The question addressed is at which thickness of a film with (101) faces the density of states near the Fermi level of Tl2Au (I4/mcm) reaches 0.41 states/eV per atom, within 0.01 states/eV per atom. This is answered by PBEsol calculations in the unnamed plane-wave code. Only the settings 4.4, 6.7, 8.9 and 11.1 Å are available for the runs.

A first run was made at 6.7 Å, giving 0.47 states/eV per atom. A second run at 8.9 Å was needed, because the value was too high and one run alone gives no direction. It yielded 0.41 states/eV per atom. The result lies within the tolerance of the target, and no further runs are made. In total, two runs were required.